The aim is the strain along [001] under uniaxial stress giving Si (diamond) a uniaxial stress of −1.92 GPa, within 0.20 GPa, found by PBEsol calculations in Quantum ESPRESSO. Results are available solely for -1.6, -0.8, +0.8 and +1.6 %.

The search starts at −0.8 %, with −0.96 GPa. With the current value too high, the search moves to −1.6 %, because more stretching needs more tensile stress. This setting gives −1.89 GPa. As this lies within the tolerance, no further runs are needed. The search took two runs.